Selecting from films that contain hafnium by electron affinity

The question is which of 9 films that contain hafnium has an electron affinity of 1.174 eV, within 0.100 eV. The electron affinity is calculated for one candidate at a time with HSE06@PBE in GPAW 26.7.0. Structural relaxation had been performed separately, with LDA, before the values reported here were computed. The band gap of each candidate is known from earlier calculations and is listed below.

| candidate | crystal structure | film | band gap (eV) |
|---|---|---|---|
| ZrHfO4(100) | Pmmn | 7.1 Å | 5.40 |
| HfSiO4(010) | Cmmm | 6.5 Å | 4.08 |
| SrHfN2(11-20) | R-3m | 4.9 Å | 1.17 |
| CaHfO2F2(11-20) | R3m | 3.7 Å | 6.20 |
| HfO2(001) | rutile | 8.0 Å | 4.78 |
| HfSiC2(11-20) | P3m1 | 6.7 Å | 1.98 |
| HfSnS3(010) | Pnma | 3.7 Å | 2.98 |
| Li2HfO3(100) | C2/m | 18.7 Å | 6.00 |
| HfSnO4(100) | Cmmm | 13.4 Å | 3.25 |

The choice of the next candidate is guided by earlier results for films that contain hafnium, in which a larger band gap is mostly accompanied by a smaller electron affinity.

1. The search starts with HfSnO4(100), for which the calculation gives 5.444 eV.
2. This is above the target, so a crystal with a larger band gap is taken next. The choice is CaHfO2F2(11-20), whose band gap is 6.20 eV, and it gives 1.223 eV.

With this result inside the tolerance, the search identifies this crystal as the one sought.